Using Quantum ESPRESSO with PBEsol, runs for Si5GeN8 (I-4) at different values of pressure are made until the lattice parameter c comes within 0.01 Å of 6.52 Å. We can run at 0, 4, 8 and 12 GPa, with nothing in between.

First run at 0 GPa: 6.55 Å. Current result is too high, and pressure usually shortens the lattice parameters. That points to 8 GPa, which comes out at 6.48 Å. The target should fall at about 3.4 GPa, going by a straight line through the last two runs. 4 GPa is the nearest available choice and gives 6.52 Å. That is within tolerance, so the search stops here.

Every run mentioned above appears in the table below, in run order.

| pressure (GPa) | c (Å) |
|---|---|
| 0 | 6.55 |
| 8 | 6.48 |
| 4 | 6.52 |